Calculations with SevenNet-l3i5 in SevenNet 0.13.0 are used to find the biaxial strain in its plane at which the maximum zone-centre phonon frequency without LO shift of InClO (single layer) matches 514 cm⁻¹, with a tolerance of 4 cm⁻¹. Runs were possible at -1.2, 0, +1.2 and +2.4 % only, and the discussion below is confined to these settings.

The first calculation, at −1.2 %, gives 598 cm⁻¹. With the initial run placed at the end of the range and its result lying above the target, every remaining candidate setting lies on a single side. Of these, 0 % is taken next, and it gives 571 cm⁻¹. A straight line through the last two results reaches the target at about +2.5 %. The nearest available setting is +2.4 %, which gives 517 cm⁻¹. This meets the target: at +2.4 %, the value is 517 cm⁻¹, after three runs in total.